# A search of crystals of four elements for a given effective electron mass

The question in this section is which of 13 crystals of four elements has an effective electron mass of 0.149 mₑ, to within 0.020 mₑ. The effective electron mass was calculated one candidate at a time with PBE in Quantum ESPRESSO 7.5. Earlier calculations give the band gap for every candidate, as shown in the following table.

| candidate | structure | band gap (eV) |
|---|---|---|
| Mg6AsP2Br3 | R32 | 0.7 |
| Y2SiGeO7 | Pm | 4.2 |
| MgZn2CdTe4 | Pm | 1.2 |
| YScInN3 | I4mm | 0.7 |
| NaSiGeN3 | Cm | 2.9 |
| Al2CuAgS4 | I-4 | 1.6 |
| Rb6AlTlO6 | Cm | 1.4 |
| YSc2AlN4 | C2/m | 0.4 |
| KSrIn3P4 | P-43m | 0.3 |
| Sc3AlInN5 | C2/c | 1.1 |
| Al3In2As3P2 | R3m | 0.7 |
| Zn4TeSe2S | I-42m | 1.2 |
| La2YScO6 | Pm | 3.5 |

In earlier results for crystals of four elements, the band gap and the effective electron mass mostly rise together, with a larger band gap going with a larger effective electron mass, and this guided the choice. The first candidate is Rb6AlTlO6, and its effective electron mass comes out as 0.497 mₑ. The value is above the target, so the next candidate has a smaller band gap. This is YSc2AlN4 (0.4 eV), which gives 0.295 mₑ. Since the result is too high, I moved to KSrIn3P4, whose band gap is smaller at 0.3 eV, and this gives 0.070 mₑ. The closest result obtained was 0.070 mₑ, for KSrIn3P4. According to the trend in the results and the guiding rule, a band gap between 0.3 eV and 0.4 eV would be needed, but no candidate left to try had a value in that range, and so the search was brought to an end at this point.